Using PET-MAD-S 1.6 in UPET, we calculate the mean nearest-neighbour distance of 12 crystals of three elements one by one until a value of 2.5243 Å, within 0.0400 Å, is found.

The mean atomic mass of each candidate is already known and is listed below.

```
candidate,structure,mean atomic mass (u)
TiWO4,Cm,49
Al2CuPt,P2_1,78
VMo3P4,Pmm2,58
LiCd2Ge,F-43m,76
WMoN,I4_1md,98
Ti3AlB2,P6_3/mmc,32
Si3Ge5Sn4,Cm,77
Zn2SeO,P-4m2,56
BC2N,P222_1,12
SnPbTe2,Pmm2,145
HfNb3Si4,Pm,71
Tl6I3N,Fm-3m,162
```

Among crystals of three elements, a higher mean atomic mass mostly goes with a larger mean nearest-neighbour distance, according to earlier results. The search uses this trend. For LiCd2Ge, the first candidate, the mean nearest-neighbour distance comes out as 2.9369 Å. Being above the target, the result calls for a lower mean atomic mass. The next candidate, Ti3AlB2 at 32 u, gives 2.3182 Å. Drawing a straight line through the last two points gives a mean atomic mass of about 47 u for the target. TiWO4, with 49 u, is the nearest of those left and gives 1.8778 Å. Against the rule of thumb, TiWO4 leads away from the target, indicating that the mean atomic mass alone does not decide the result. We continue the search. To raise the result, we select HfNb3Si4, with a higher mean atomic mass of 71 u. Its value is 2.5032 Å. This crystal is therefore the one sought, found after four runs.